Calculations with PBE in VASP 6.6.1 are run on one candidate at a time to find which of 15 crystals that contain hafnium has a formation energy of -2.4730 eV/atom, within 0.1000 eV/atom. Values of the mean nearest-neighbour distance for all candidates, taken from earlier calculations, appear in the following table.

| candidate | structure | mean nearest-neighbour distance (Å) |
|---|---|---|
| Sr2HfRuO6 | P4/mmm | 2.17 |
| HfWN2 | P4/mmm | 2.22 |
| ZrHfPdP | P2_1/m | 2.59 |
| HfNbSiGe | Pmmm | 2.67 |
| Mg2ZrHfSi2 | P-3m1 | 2.73 |
| ZrHfCrN3 | P3m1 | 2.18 |
| Hf2SiGeO8 | C222 | 1.88 |
| Zr2HfTiO8 | I-4 | 1.98 |
| Hf6Sn2B | P-62m | 2.76 |
| Zr2HfGeO8 | P-42m | 1.97 |
| Hf2TiGeO8 | P2 | 1.94 |
| HfGeO4 | P-42_1m | 1.95 |
| Hf2Sn2PI | P4mm | 2.88 |
| HfNb3O8 | Immm | 2.05 |
| Hf2Ti2NbN5 | R3m | 2.19 |

Since earlier results for crystals that contain hafnium show that those with a larger mean nearest-neighbour distance mostly also have a higher formation energy, the mean nearest-neighbour distance served as a guide in choosing the next candidate.

Calculating Mg2ZrHfSi2 first yields a formation energy of -0.2257 eV/atom.

Since the value lies above the target, the search moves to a smaller mean nearest-neighbour distance and takes HfNb3O8 (2.05 Å), which yields -2.7522 eV/atom.

A straight line through the last two results puts the target at a mean nearest-neighbour distance of about 2.13 Å. Of the candidates left, Sr2HfRuO6 comes closest, with 2.17 Å, and gives -2.5706 eV/atom.

This crystal is therefore the one the search was looking for, found after three runs.